Finding the biaxial strain in the (0001) plane that gives ScAlN2 (P3m1) a desired longitudinal speed of sound

We next determine the biaxial strain in the (0001) plane that gives ScAlN2 (P3m1) a longitudinal speed of sound of 8.317 km/s, within 0.090 km/s, through a series of PBEsol calculations in Quantum ESPRESSO. Runs are available at 0, +0.8, +1.6 and +2.4 % and at no other settings.

The first run, at +1.6 %, gives 7.848 km/s. The value lies below the target. With only one point we cannot tell the direction, so we tried 0 % next and obtained 8.503 km/s. A straight line through the last two runs reaches the target at about +0.45 %. The nearest available setting is +0.8 %, which gives 8.281 km/s. That result lies within the tolerance, and no further runs were needed. The search took three runs in total.